## Finding the pressure that gives SrCd3F8 (Pm-3m) a chosen change in volume per atom

At which pressure does the change in volume per atom of SrCd3F8 (Pm-3m) reach -3.7 %, within 0.3 %? We answer this with calculations using PW91 in SIESTA. Settings in between cannot be run. The allowed settings are 2, 4, 6 and 8 GPa.

We begin with 2 GPa. This gives -1.9 %. The first run was made at an extreme setting. Its result was too high. That leaves only the settings on one side. The next choice is 6 GPa, which gives -5.4 %.

A linear estimate from the last two runs points to about 4.1 GPa. We take the nearest setting, 4 GPa. The result is -3.8 %. This value is close enough to the target. No further runs are needed.